## A target ionisation energy among films that contain germanium

Which of 10 films that contain germanium has an ionisation energy of 4.76 eV, within 0.03 eV? The ionisation energy is calculated for one candidate at a time with PBE in CP2K 2026.2. Structure relaxation had been done beforehand with PBEsol.

The table lists the band gap of each candidate, taken from earlier calculations.

```
candidate,crystal structure,film,band gap (eV)
Ge2TeSe(11-20),R3m,4.0 Å,0.626
SiGe3Sn2(010),Cm,"8.4 Å, H-capped",1.035
ScGe2SbTe5(010),Cm,11.9 Å,0.819
Si2Ge(11-20),P3m1,"5.9 Å, H-capped",1.556
Ge4SnTe4Se(11-20),R3m,4.2 Å,0.607
SiGeN2O(100),P2_1,4.8 Å,2.798
GeSnTe2(11-20),R3m,6.4 Å,0.356
Ge5Te3S2(010),Cm,4.0 Å,1.449
Mg4SiGe(11-20),R-3m,4.5 Å,0.452
SiGe5(010),Imm2,"6.0 Å, H-capped",1.333
```

Among films that contain germanium, a larger band gap has mostly gone with a higher ionisation energy in earlier results, and the search uses this.

The search starts with Mg4SiGe(11-20), which yields 3.78 eV.

Since the value falls short of the target, we pick SiGe5(010), with a larger band gap of 1.333 eV. Its result is 4.77 eV.

With this result, the crystal fits the target of 4.76 eV, and no further candidates are needed. The search took two runs.